Which of 11 crystals of space group P3m1 has a band gap of 1.5 eV, within 0.1 eV? To answer this, the band gap of one candidate after another is calculated with PBEsol in Elk. The mean atomic mass is already known for each candidate and is listed in the following table.

```
candidate,mean atomic mass (u)
MgHgTe2,120.0
ZnBeS2,34.6
Ga2AsP,61.3
BaTiSe3,84.4
Cd2SeS,84.0
MgZnCd2S4,55.3
Cd3SeS2,80.1
TiTaWC3,74.8
ZrTaWC3,82.0
GaInAsP,72.6
HfTaWC3,96.6
```

Among crystals of space group P3m1, a higher mean atomic mass has mostly gone together with a smaller band gap in earlier results, and the search uses this as a guide. The first candidate is ZrTaWC3, and its band gap comes out as 0.0 eV. To raise the value toward the target, we move to a lower mean atomic mass with ZnBeS2, whose mean atomic mass is 34.6 u. Its result is 2.9 eV. A straight line through the last two results puts the target at a mean atomic mass of about 57.5 u. Of the candidates left, MgZnCd2S4 (55.3 u) comes nearest, and it gave 1.5 eV. This crystal is therefore the one that was looked for, and the search ends here.